### A worked example: setting the strain normal to the plane of Ti4AlN3 (P6_3/mmc) through the biaxial strain in the (0001) plane

Our question concerns Ti4AlN3 (P6_3/mmc): for which biaxial strain in the (0001) plane is its strain normal to the plane equal to 0.88 %, within a tolerance of 0.09 %? We answer it by calculation, using VASP with PBEsol. The calculations can be carried out only at the following settings: -1.6, -0.8, +0.8 and +1.6 %.

To begin with, we try +1.6 %, and the result is -0.86 %.

The current value is too low. From physics we expect the following: a crystal that is stretched in a plane usually gets thinner across it. Following this, we continue with +0.8 % and obtain -0.44 %.

A straight line through the last two results reaches the target at about -1.71 %. The nearest available setting is -1.6 %, which gives 0.94 %.

The result meets the target of 0.88 % within the tolerance, and no further runs are needed.